For Cr2FeS4 (spinel), the pressure yielding a density of 4.04 g/cm³ to within 0.02 g/cm³ is sought. PBE calculations with VASP 6.6.1 are used for this purpose. The search was confined to the discrete settings 0, 2, 4 and 8 GPa.

At 0 GPa, a value of 3.95 g/cm³ is obtained. The current value was too low. Given that pressure raises the density, a run at 2 GPa was carried out, and 4.04 g/cm³ was found. The result falls within the tolerance, and the search was terminated at this point.